# Shear strain between [100] and [010] needed for a given mean nearest-neighbour distance in Cd5Se3S2 (C2/m)

For Cd5Se3S2 (C2/m), the aim is to locate the shear strain between [100] and [010] at which the mean nearest-neighbour distance equals 2.67 Å within 0.01 Å. The runs below were done with PBEsol in VASP. Calculations for this entry are available only at 0, +2.25, +4.5 and +6.75 %.

The first run, at 0 %, gives 2.72 Å. Too high at the extreme setting, so the next run moves inward. At +4.5 % the result is 2.69 Å. By a linear estimate from the last two runs, the target should lie near +7.5 %. Using the closest available setting, +6.75 %, gives 2.67 Å. The result lies within the allowed deviation from the target, so the search ends after three runs.